Finding a target surface energy among films with (001) faces

Among 13 films with (001) faces, the question is which has a surface energy of 0.77 J/m², within 0.07 J/m². To answer it, candidates are calculated in turn with PBEsol in GPAW 26.7.0.

The following table collects the mean nearest-neighbour distance of the candidates from earlier calculations.

| candidate | crystal structure | film | mean nearest-neighbour distance (Å) |
|---|---|---|---|
| Ta2NbC3(001) | Immm | 14.2 Å | 2.17 |
| RuGe(001) | P2_13 | 4.8 Å | 2.39 |
| TiGe2O6(001) | C2/c | 7.9 Å | 1.77 |
| SrPtSi(001) | P2_13 | 6.5 Å | 2.54 |
| GeO2(001) | rutile | 4.3 Å | 1.80 |
| ScGe(001) | Cmcm | 11.2 Å | 2.65 |
| SiP2(001) | Pa-3 | 8.5 Å | 2.22 |
| Co2MoB4(001) | Immm | 18.5 Å | 1.93 |
| BaPtAs(001) | P2_13 | 13.4 Å | 2.69 |
| NiIrGe(001) | P4/nmm | 12.2 Å | 2.44 |
| CoAs2(001) | P2_1/c | 10.6 Å | 2.27 |
| PdP2(001) | C2/c | 12.4 Å | 2.24 |
| HfTa2C3(001) | I4/mmm | 20.2 Å | 2.20 |

For films with (001) faces, previous results suggest a simple guide: where the mean nearest-neighbour distance is larger, the surface energy is mostly lower. The candidates are picked with this in mind. The first candidate is NiIrGe(001), with a surface energy of 1.83 J/m². Since the result lies above the target, we turn to a crystal with a larger mean nearest-neighbour distance. This is BaPtAs(001), at 2.69 Å, and it gives 0.79 J/m². The search ends with this crystal, after two runs.